At which biaxial strain in the (010) plane does the density of ZrTa3WC5 (Cm) come to 13.3 g/cm³, within 0.1 g/cm³? We answer this with PBEsol calculations in VASP. We can run the calculation at -0.75, 0, +0.75 and +1.5 %, and at no other setting.

First run: at +0.75 %, the value is 13.0 g/cm³. The value so far is too low. We know that stretching a crystal usually lowers its density. The next setting is therefore 0 %. It gives 13.1 g/cm³.

Right direction, too small a step. The next run goes further, to −0.75 %. It returns 13.3 g/cm³. This is within the tolerance. The search ends.